### Screening crystals of space group Pm for a specified minimum direct gap

Which of 11 crystals of space group Pm has a minimum direct gap of 1.424 eV, within 0.100 eV? The minimum direct gap is calculated for one candidate at a time with PBEsol in VASP. Candidates and their formation energy, from prior calculations:

```
candidate      formation energy (eV/atom)
Ba2Sc4ZrHfO12                      -3.395
CdPbS2O6                           -1.302
La8Se3N4O3                         -2.142
RbAuH2S2                           -0.361
KAuH2S2                            -0.362
NaLiHf4Bi2O12                      -2.793
Na2H2SO                            -1.000
TaVO5                              -2.551
BaPbC2S2N2Cl2                      -0.702
Al5GaAs6                           -0.412
NaAuH2S2                           -0.329
```

Earlier results for crystals of space group Pm show that those with a higher formation energy mostly have a smaller minimum direct gap. This guides the choice.

1. The first candidate is RbAuH2S2, with a calculated minimum direct gap of 1.137 eV.
2. The value is below the target, so BaPbC2S2N2Cl2 comes next. Its formation energy, -0.702 eV/atom, is lower, and its result is 2.927 eV.
3. Joining the last two results by a straight line, the target corresponds to a formation energy near -0.416 eV/atom. Next is Al5GaAs6, at -0.412 eV/atom, giving 1.329 eV.

This crystal meets the criterion, so no further candidates are checked.